Using PBEsol in VASP, the density is calculated candidate by candidate until one of the 10 crystals of space group P4/mmm that contain silver comes within 0.300 g/cm³ of 6.263 g/cm³.

The mean atomic mass is already known for every candidate and is listed below.

| candidate | mean atomic mass (u) |
|---|---|
| AlAg2F5 | 42 |
| NiAg | 83 |
| CuAgBr2 | 83 |
| TaNbAg2 | 122 |
| AgMo3 | 99 |
| NaSc2AgTe4 | 91 |
| Co2AgIr | 104 |
| ZnAgPt2 | 141 |
| Al3Cu2Ag | 53 |
| Ni4CuAgSn2 | 80 |

Earlier results for crystals of space group P4/mmm that contain silver show that those with a higher mean atomic mass mostly have a higher density. This guides the choice of candidates. For NiAg, the first candidate, the result is 10.293 g/cm³. Since the value is above the target, a candidate with a lower mean atomic mass is chosen: Al3Cu2Ag, at 53 u. Its result is 6.192 g/cm³. This crystal is the one that was looked for, found after two runs.